**A crystal with the wanted formation energy among crystals of space group C2/m**

Here is the search for a formation energy of -2.483 eV/atom, within 0.100 eV/atom, among 8 crystals of space group C2/m. Each candidate was calculated in turn with PBEsol in Quantum ESPRESSO 7.5.

Here are the known values of the mean atomic mass for all the candidates.

| candidate | mean atomic mass (u) |
|---|---|
| Y6ScAlN8 | 45 |
| Cu4SiSnO8 | 38 |
| Mg3ZnF8 | 24 |
| CrMo5N6 | 51 |
| Ta2Ru2CN3 | 77 |
| Li2HfO3 | 40 |
| Zr4CuAg | 89 |
| Mg3CdH2F6 | 25 |

The guide here was a trend from earlier results for crystals of space group C2/m, in which a higher mean atomic mass mostly comes with a higher formation energy. First up was Zr4CuAg, with a result of -0.119 eV/atom. To bring the value down, I chose Y6ScAlN8, with a lower mean atomic mass of 45 u, and it gave -1.732 eV/atom. The last two results, joined by a straight line, point to a mean atomic mass of about 25 u. Among those left, Mg3CdH2F6 is closest with 25 u. Its result was -2.430 eV/atom. Since this is within the tolerance, this crystal is the answer, found after three runs.